We search for the share of Cl replaced by F that brings the formation energy of SbI3Cl8 (P-1) to -0.80 eV/atom ± 0.05 eV/atom. All runs use PBE+D3(BJ) in VASP. Runs are possible only at 0, 12.5, 62.5, 75 and 100 %.

A first calculation at 62.5 % yields -1.26 eV/atom. This is too low. One run does not show which way to go, so a second run is made at 12.5 %. It gives -0.77 eV/atom. This is within the tolerance, so the search ends. An interpolation between runs puts the exact value of -0.80 eV/atom at about 15.6 %.